**The formation energy of HfO2 (Pbca) as a function of share of Hf replaced by Zr: work so far**

For HfO2 (Pbca), the task is to tune the share of Hf replaced by Zr until the formation energy is -3.4453 eV/atom, within 0.0100 eV/atom. Each setting is calculated with SevenNet-l3i5 in SevenNet. The calculations can be done at 0, 25, 50, 87.5 and 100 % and at no other settings.

The first run, at 87.5 %, gives -3.3646 eV/atom.

That is too high, and one run does not tell us which way to go, so we made a second run at 50 %. It gives -3.4414 eV/atom.

That result falls inside the tolerance, and the search ends after two runs.